At which strain along [001] under uniaxial stress does WB (I4_1/amd) reach a volume per atom of 10.081 Å³, within 0.010 Å³? We determine this by PBEsol calculations with VASP. In this protocol, the allowed settings are fixed to -4.5, -3, -1.5 and 0 %. Intermediate settings cannot be run.

At 0 %, the first calculation gives 10.279 Å³. Known from physics: stretching a crystal usually gives it more volume. With the current value too high, the search moves to -3 % and obtains 10.148 Å³.

A straight line through the two latest points gives about -4.5 %. We run the nearest available setting, -4.5 %, and get 10.085 Å³. This lies within the tolerance around the target of 10.081 Å³, so the search ends after three runs.